## Identifying, among crystals of space group C2/c, a crystal of given formation energy

Among 9 crystals of space group C2/c, one with a formation energy of -2.9266 eV/atom to within 0.0700 eV/atom is sought. Candidates are calculated one after another, using PBEsol in VASP 6.6.1.

Values of volume per atom for the candidates, as obtained in earlier calculations, are collected below.

| candidate | volume per atom (Å³) |
|---|---|
| CaSn2O5 | 14.0 |
| Ag2GeO2 | 15.0 |
| CaSi2O5 | 10.1 |
| NaTiAgO3 | 13.2 |
| Sr2TeO5 | 14.2 |
| CaGe2O5 | 11.4 |
| CsReN2F2 | 18.7 |
| TiGe2O6 | 12.9 |
| LiNbO3 | 11.9 |

Earlier results for crystals of space group C2/c show that those with a larger volume per atom mostly have a higher formation energy. This guides the choice of candidates. Starting with TiGe2O6, the calculated formation energy is -2.1816 eV/atom. The result is too high. The next candidate therefore has a smaller volume per atom: CaSi2O5, at 10.1 Å³, which gives -3.0065 eV/atom. From the last two results, a linear estimate locates the target at a volume per atom of about 10.4 Å³. CaGe2O5, at 11.4 Å³, is the closest candidate left and gives -2.2069 eV/atom. The volume per atom of the wanted crystal is expected to lie between 10.1 Å³ and 11.4 Å³, according to the results to date and the rule that guided the search. No untried candidate falls within these bounds, so the search ends here. The closest value, -3.0065 eV/atom, was obtained for CaSi2O5.